# Setting the mean nearest-neighbour distance of CuAuSn8 (C222) through the strain along [010] under uniaxial stress

The aim here is to find the strain along [010] under uniaxial stress at which CuAuSn8 (C222) has a mean nearest-neighbour distance of 2.8376 Å, within 0.0005 Å, using SevenNet-0 calculations in SevenNet. The workflow supports runs at the following settings only: -1.6, -0.8, 0, +0.8 and +1.6 %.

Starting at 0 % gives a value of 2.8328 Å. Because stretching a crystal usually moves its atoms apart and the current value is too low, the workflow selects +0.8 % as the next setting. It returns 2.8354 Å.

A straight line through the last two runs reaches the target at about +1.48 %. The nearest available setting is +1.6 %, which gives 2.8379 Å. This lies within the tolerance, so the search ends.